Using PBEsol in Quantum ESPRESSO, we calculate the elastic constant C11 of 9 crystals that contain strontium one by one until a value of 85.3 GPa, within 10.0 GPa, is found. Earlier calculations provide the formation energy of every candidate. These values are collected in the following table.

```json
[
  {"candidate": "SrCu2Si2 (I4/mmm)", "formation energy (eV/atom)": -0.4046},
  {"candidate": "SrAl4 (I4/mmm)", "formation energy (eV/atom)": -0.2307},
  {"candidate": "K2SrSb2O7 (I4/mmm)", "formation energy (eV/atom)": -1.8663},
  {"candidate": "SrZrAl2O6 (P4/mmm)", "formation energy (eV/atom)": -3.0437},
  {"candidate": "SrHfN2 (R-3m)", "formation energy (eV/atom)": -1.5572},
  {"candidate": "SrAl2H2 (P-3m1)", "formation energy (eV/atom)": -0.3451},
  {"candidate": "SrCa2Sb2 (P-3m1)", "formation energy (eV/atom)": -1.0436},
  {"candidate": "Sr2TiPbO6 (Fm-3m)", "formation energy (eV/atom)": -2.4749},
  {"candidate": "SrS (rock salt)", "formation energy (eV/atom)": -2.2110}
]
```

Earlier results for crystals that contain strontium show that those with a higher formation energy mostly have a lower elastic constant C11. We use this to guide the choice among the candidates. We begin with SrHfN2, whose elastic constant C11 comes out at 338.6 GPa. This is too high, so the next candidate should have a higher formation energy. We take SrAl2H2, with a formation energy of -0.3451 eV/atom, and obtain 127.5 GPa. Too high. Following the rule of thumb, we move to a higher formation energy and calculate SrAl4 (-0.2307 eV/atom), which gives 79.2 GPa. This time the target is met. SrAl4 gives 79.2 GPa, found after three runs.